The question is this. At which biaxial strain in the (11-20) plane does the mean nearest-neighbour distance of Au5Sn (R32) reach 2.813 Å, within 0.008 Å? We answer it with calculations using PBEsol in VASP 6.6.1. The available settings are limited to -4.5, -3, -1.5 and 0 %. Other settings cannot be computed.

The first run, at 0 %, gives 2.895 Å. Here the result is too high. Since stretching a crystal usually moves its atoms apart, we can tell where to look rather than guess. The next run uses −1.5 %, and it yields 2.867 Å. Following the straight line through the last two runs leads to about −4.4 %. So the next run is at −4.5 %, which yields 2.796 Å. One side of the target is covered by −4.5 %, the other by −1.5 %. The next run, at −3 %, sits between them and gives 2.834 Å. No setting gives a result within the tolerance. The target, 2.813 Å, lies between the results for the neighbours −4.5 % and −3 %. The closer of these is −4.5 %, at 2.796 Å. If we interpolate linearly, the target would be reached at about −3.8 %.